## A search over crystals of four elements for a target formation energy

Here is the question. Which of these 11 crystals of four elements has a formation energy of −1.2240 eV/atom, within 0.1000 eV/atom? We calculate the formation energy one candidate at a time, with PBEsol in SIESTA.

Before any run, we have the mean atomic mass of each candidate. It is listed below.

| candidate | structure | mean atomic mass (u) |
|---|---|---|
| CoAu2Pd3Sn2 | Pmm2 | 126.19 |
| YInPt2P | P4/nmm | 124.97 |
| MnCoNi3Pt3 | P4mm | 109.40 |
| NbBiSb2O10 | Pm | 50.39 |
| Nb3Si5Ge4C4 | Pm | 47.36 |
| Mn2FePd4Pt | Pmm2 | 98.31 |
| LiFePd2O4 | C2/m | 42.45 |
| Mg2Hg3SeS4 | R3m | 85.76 |
| Ga4In4Sb5As3 | Pmm2 | 98.23 |
| BaCaZr2O6 | P4/mmm | 45.59 |
| Y2ScAlO6 | R-3 | 34.57 |

Here is a rule of thumb for crystals of four elements. When the mean atomic mass is higher, the formation energy is mostly higher, too. Earlier results support this, and we use it to choose.

The first candidate is Y2ScAlO6. Its formation energy comes out at −3.5582 eV/atom.

Too low. We move to Ga4In4Sb5As3, whose mean atomic mass is higher at 98.23 u. That gives −0.1289 eV/atom.

The last two results define a straight line. That line reaches the target near a mean atomic mass of 77.90 u. So we take Mg2Hg3SeS4, at 85.76 u, and get −0.7315 eV/atom.

Above target. We go to NbBiSb2O10, with its lower mean atomic mass of 50.39 u, and get −1.2446 eV/atom.

That does it. NbBiSb2O10 gives −1.2446 eV/atom, which counts as −1.2240 eV/atom. We needed four runs.